The question addressed here is at which biaxial strain in the (0001) plane the mean nearest-neighbour distance of MoTeS (P-3m1) comes to 2.5250 Å within 0.0008 Å. Calculations with PBE+D3(BJ) in GPAW provide the answer. Calculations are available only at the settings -0.8, 0, +0.8 and +1.6 %.

Starting at -0.8 %, the calculation returns 2.5082 Å. Physical reasoning fixes the next step. The present value is too low, and stretching a crystal usually moves its atoms apart, so the search continues with 0 %, giving 2.5134 Å. The last two runs, joined by a straight line, point to roughly +1.78 %. At +1.6 %, the closest setting that can be used, the result is 2.5246 Å. The target of 2.5250 Å is thereby met within the tolerance, and the search ends after three runs.